A target maximum zone-centre phonon frequency without LO shift among crystals of space group P3m1 that contain phosphorus

Target: a maximum zone-centre phonon frequency without LO shift of 291.2 cm⁻¹, within 10.0 cm⁻¹, among 13 crystals of space group P3m1 that contain phosphorus. Each candidate is calculated in turn using PBEsol in GPAW.

The table sets out the mean nearest-neighbour distance of every candidate, as known from earlier calculations.

```
candidate	mean nearest-neighbour distance (Å)
Al4As3P	2.425
AlSbAsP	2.485
AlGeP	2.381
GaBPN	1.777
AlInBiP	2.512
CaPb2SbP	2.887
In2SbP	2.615
Al3AsPN	2.153
Al3SbP2	2.415
YZnAgP2	2.542
AlIn2AsP2	2.473
Al3SbAsP	2.454
Cd2PCl	2.522
```

The choice is guided by earlier results for crystals of space group P3m1 that contain phosphorus: where the mean nearest-neighbour distance is larger, the maximum zone-centre phonon frequency without LO shift is mostly lower.

The search starts with Al4As3P, which gives 428.9 cm⁻¹. Above target. Next is In2SbP, whose mean nearest-neighbour distance is larger, at 2.615 Å. It returns 296.0 cm⁻¹. Target met: In2SbP gives 296.0 cm⁻¹, after two runs in all.